The question was at which pressure the density of Ni3Cu3Sn2 (R-3m) came to 9.37 g/cm³, within 0.03 g/cm³. This was answered by PBE calculations in VASP. The runs were limited to 0, 2.5, 5, 7.5 and 10 GPa. No other settings were possible.

Run 1 was made at 0 GPa and gave 9.12 g/cm³. Since the value was too low and pressure raises the density, the setting was moved to 5 GPa. That run gave 9.43 g/cm³. With the target between the values found at 0 GPa and 5 GPa, the next setting chosen was 2.5 GPa. It gave 9.28 g/cm³. Neither 2.5 GPa nor 5 GPa gave a result within the tolerance, although the target of 9.37 g/cm³ fell between them and no setting lay between the two. The nearest result was 9.43 g/cm³, from 5 GPa. Interpolating linearly between them gave an estimate of about 4.0 GPa.

All runs described above are listed below in the order they were made.

| pressure (GPa) | density (g/cm³) |
|---|---|
| 0 | 9.12 |
| 5 | 9.43 |
| 2.5 | 9.28 |